### The transverse speed of sound of crystals that contain mercury and the search for a target value

Which of 12 crystals that contain mercury has a transverse speed of sound of 1.702 km/s, within 0.040 km/s? To answer this, candidates are calculated one after another with PBE in Quantum ESPRESSO. For every candidate, the mean atomic mass is known beforehand, as shown below.

| candidate | mean atomic mass (u) |
|---|---|
| LiHg (CsCl type) | 103.77 |
| Zn2CdHgS4 (P3m1) | 71.50 |
| Hg4Te3Se (P3m1) | 158.02 |
| Hg4TeSe3 (P-43m) | 145.86 |
| Mg3HgS4 (P3m1) | 50.22 |
| YHg (CsCl type) | 144.75 |
| Zn2CdHgSe4 (P-42m) | 94.96 |
| LiHgO (P4/mmm) | 74.51 |
| LaHg (CsCl type) | 169.75 |
| HgCdSe2 (P-4m2) | 117.74 |
| Mg3HgSeS3 (P3m1) | 56.08 |
| MgZn2HgS4 (P3m1) | 60.49 |

The next candidate was chosen using a trend from earlier results for crystals that contain mercury: a higher mean atomic mass mostly goes with a lower transverse speed of sound. Starting with MgZn2HgS4, the calculated transverse speed of sound is 2.244 km/s. The result is above the target, so we choose a crystal with a higher mean atomic mass, namely HgCdSe2 (117.74 u). It gives 1.476 km/s. The last two results give a linear estimate of about 100.89 u for the mean atomic mass. Among the candidates left, LiHg is closest with 103.77 u, and its result is 1.351 km/s. LiHg moves the result away from the target instead of closer, so other factors besides the mean atomic mass matter. The search goes on. Since the value is too low, the next candidate is LiHgO, with a lower mean atomic mass of 74.51 u. Its result is 1.727 km/s. The result matches the target of 1.702 km/s within the tolerance, so this crystal is the one sought.